Locating a crystal with a set volume per atom among crystals of space group I4/mcm

Calculations with PBE in VASP are made for one candidate at a time to find which of 13 crystals of space group I4/mcm has a volume per atom of 13.8 Å³ to within 0.6 Å³.

Values of mean atomic mass, available for all candidates, are given in the following table.

```json
[
  {"candidate": "Ta2Ag", "mean atomic mass (u)": 157},
  {"candidate": "Mn4CoPC2", "mean atomic mass (u)": 42},
  {"candidate": "Nd4ErGaNi2", "mean atomic mass (u)": 116},
  {"candidate": "Ti5Si3", "mean atomic mass (u)": 40},
  {"candidate": "HoMn4Ga4Co5", "mean atomic mass (u)": 68},
  {"candidate": "TbMn9Si4", "mean atomic mass (u)": 55},
  {"candidate": "MgGeO3", "mean atomic mass (u)": 29},
  {"candidate": "CrSb2", "mean atomic mass (u)": 99},
  {"candidate": "Co2Ir", "mean atomic mass (u)": 103},
  {"candidate": "In2Ag", "mean atomic mass (u)": 113},
  {"candidate": "Cr4PdPC2", "mean atomic mass (u)": 46},
  {"candidate": "Na2Au", "mean atomic mass (u)": 81},
  {"candidate": "LaMn4Sn2", "mean atomic mass (u)": 85}
]
```

Guiding rule, from earlier results for crystals of space group I4/mcm: the mean atomic mass and the volume per atom mostly rise together, so a higher mean atomic mass points to a larger volume per atom. Run 1: TbMn9Si4, 12.7 Å³. Since the result is below target, HoMn4Ga4Co5 is chosen for its higher mean atomic mass of 68 u. It gives 13.7 Å³. The value agrees with 13.8 Å³ within tolerance, which identifies this crystal as the one being searched for.